We sought the biaxial strain in the (110) plane at which the density of LaInAg2 (Heusler) reaches 8.07 g/cm³, within 0.01 g/cm³, using PBE calculations in VASP 6.6.1. Runs can be carried out only at 0, +0.75, +1.5 and +2.25 %, with no intermediate settings.

The search starts at +0.75 % with a result of 8.13 g/cm³.

It is known that stretching a crystal usually lowers its density. As the value reached so far is too high, the search moves to the side this points to, where +1.5 % gives 8.07 g/cm³. The run at +1.5 % gives 8.07 g/cm³ and thus meets the target, which completes the search after two runs.